**Steering Al3InAs4 (R3m) towards a target strain normal to the plane through the biaxial strain in the (0001) plane**

We set out to find which biaxial strain in the (0001) plane gives Al3InAs4 (R3m) a strain normal to the plane of -0.7 %, within 0.1 %, by calculating with SevenNet-l3i5 in SevenNet. The choice is limited, as the calculations can be carried out only at -1.6, -0.8, +0.8 and +1.6 %.

We begin at +1.6 %, which yields -1.1 %. At this point the value is too low. It is well established that a crystal that is stretched in a plane usually gets thinner across it, so +0.8 % is the sensible next step. It gives -0.5 %. The search ends without a match. The target of -0.7 % lies between the results for +0.8 % and +1.6 %, which are neighbouring settings, but neither comes within the tolerance. The closer of the two is +0.8 %, at -0.5 %, and a straight line between the two results would reach the target at about +1.07 %.